For ZrHf2Ti2N5 (I4/mmm), the question is which share of N replaced by O yields a lattice parameter c of 22.251 Å, within 0.005 Å. The answer is sought through PBE calculations performed with VASP. Calculations are available only at the following settings: 0, 4, 10 and 20 %.

The first run, at 4 %, gives 22.269 Å. This is too high. As a single run does not show which direction to take, a second run is made at 10 %. It gives 22.305 Å. On a linear estimate from the last two runs, about 1.0 % is required. The run at 0 %, closest to this, gives 22.254 Å. This lies within the tolerance, and the search ends here.